Controlling the Debye temperature of Al2O3 (R-3c) through the share of Al replaced by Ga

We searched for the share of Al replaced by Ga that brought the Debye temperature of Al2O3 (R-3c) to 966 K, within 20 K, using SevenNet-l3i5 calculations performed with SevenNet. The grid of settings comprised 0, 25, 50, 75 and 100 % only.

At 50 %, the initial calculation yielded 723 K.

As the first result lay below the target and its dependence on the setting was not yet known, the next run was made at 75 %. This gave 636 K.

As the last step had increased the distance to the target, the next run was made at 25 % instead, with the result 825 K.

Since the previous step was in the correct direction but too small, a run at 0 %, further along, was carried out. It yielded 970 K.

The result met the target of 966 K within the tolerance, so no further runs were made.